Which biaxial strain in the (110) plane yields a volume per atom of 9.56 Å³ (within 0.02 Å³) for MgO (rock salt)? We answer with PBEsol calculations in VASP. The set of possible settings consists of -0.8, 0, +0.8 and +1.6 % and nothing in between.

A first run at 0 % returns 9.33 Å³. The current result is too low. We use the fact that stretching a crystal usually gives it more volume and choose +1.6 % as the next setting. This run gives 9.57 Å³. This matches the target 9.56 Å³ within the tolerance, so no further run is needed. The search uses two runs.